**A search for a set band gap across crystals that contain bismuth**

Goal: pick, from 8 crystals that contain bismuth, a crystal with a band gap of 2.020 eV within 0.060 eV. The band gap comes from HSE06 runs in VASP, one candidate at a time. A prior r2SCAN+D3(BJ) relaxation fixes the structures used here. The table below lists the known mean atomic mass of each candidate.

```
candidate          mean atomic mass (u)
Bi3SbTe6 (R3m)                    151.4
Bi4Te3S3 (R3m)                    131.5
Bi2S3 (Pnma)                      102.8
BiSbTe3 (C2/m)                    142.7
Bi2Sb4Te9 (P-3m1)                 136.9
Bi4Te3O3 (R3m)                    126.7
Bi2SeO5 (Aem2)                     72.1
CuBiCl2O (Cmcm)                    71.9
```

For crystals that contain bismuth, earlier results link a higher mean atomic mass to a smaller band gap in most cases, and the search follows this trend. First, Bi2Sb4Te9 yields 0.474 eV. Too low. The next choice is Bi2SeO5, with a lower mean atomic mass of 72.1 u, and it returns 4.037 eV. Fitting a straight line to the last two points gives a mean atomic mass of roughly 108.8 u. Of the remaining crystals, Bi2S3 comes closest at 102.8 u. It yields 2.025 eV. This crystal meets the target of 2.020 eV, so the search ends after three runs.